At what share of Ge replaced by Si does the Young's modulus of Ge (diamond) reach 121.66 GPa, to within 3.00 GPa? We answer this with calculations using PBEsol in GPAW. The setting cannot be varied freely here, because results can be obtained at 0, 37.5, 50, 87.5 and 100 % and at no other values.

We begin at 100 % and obtain 150.75 GPa. With the first setting taken from one end of the range, the value it gives is too high, and so the search can only continue in one direction. Moving on to 50 %, we obtain 137.30 GPa.

The value moved the right way, though not far enough. A run further on, at 37.5 %, gives 132.13 GPa. Drawing a straight line through the last two results, we expect the target near 12 %. We therefore run at 0 %, the closest setting available, and obtain 115.32 GPa. The target of 121.66 GPa falls between the results for 0 % and 37.5 %, two neighbouring settings, and neither of these results lies within the tolerance. The nearer is 0 %, at 115.32 GPa. If the result changed linearly between the two settings, the target would be reached at about 14 %.